Finding the biaxial strain in the (0001) plane at which TiNbAlC (P-6m2) reaches a target strain normal to the plane

The goal is to find the biaxial strain in the (0001) plane that brings the strain normal to the plane of TiNbAlC (P-6m2) to −0.8 %, with a tolerance of 0.1 %. Each run is an optB88-vdW calculation in VASP 6.6.1. The available runs cover -1, -0.5, +0.5 and +1 %, and no other settings.

The calculation at +0.5 % comes out at −0.4 %. We move to +1 %, since the value so far is too high and a crystal that is stretched in a plane usually gets thinner across it. This run gives −0.7 %. This is within the tolerance, so the search ends here.